# Which pressure gives SiGe (zinc blende) the maximum zone-centre phonon frequency without LO shift we want?

At which pressure does the maximum zone-centre phonon frequency without LO shift of SiGe (zinc blende) reach 435.61 cm⁻¹, to within 1.00 cm⁻¹? Calculations with r2SCAN in VASP 6.6.1 can answer that. The calculations can only be run at a fixed set of settings: 0, 1.5, 3, 4.5 and 6 GPa.

A first calculation is made at 0 GPa. It returns 415.96 cm⁻¹.

With the first run at a limit of the range and its value too low, the remaining candidates all lie on one side. Trying 3 GPa next gives 429.45 cm⁻¹.

The last two points, joined by a straight line, suggest about 4.4 GPa. Taking the nearest setting, 4.5 GPa, the result is 435.55 cm⁻¹.

With that, the target of 435.61 cm⁻¹ is met within the tolerance after three runs.